**Searching crystals of space group I4_1/amd for a wanted maximum zone-centre phonon frequency without LO shift**

Take 12 crystals of space group I4_1/amd. We look for a maximum zone-centre phonon frequency without LO shift of 249.65 cm⁻¹, with a tolerance of 20.00 cm⁻¹. We calculate one crystal after another with r2SCAN+D3(BJ) in the unnamed plane-wave code.

Here is the volume per atom of each candidate. We know these from earlier calculations.

```
candidate,volume per atom (Å³)
TaBO4,8.794
HfSiS4,20.590
PaYO4,12.769
ZrO2,14.273
ZrSiO4,10.874
HfSiSe4,24.195
AuBr,27.972
HfSiO4,10.712
BaCu2O2,16.190
NbBO4,8.819
TiO2,11.308
BSbO4,8.915
```

Earlier results for crystals of space group I4_1/amd show a trend. Those with a larger volume per atom mostly have a lower maximum zone-centre phonon frequency without LO shift. We use this to guide the choice.

1. We calculate NbBO4 first and get 994.01 cm⁻¹.
2. The value is above the target. Next comes a crystal with a larger volume per atom: AuBr, at 27.972 Å³. Its result is 240.25 cm⁻¹.

That result falls inside the tolerance. The search ends here with this crystal, after two runs.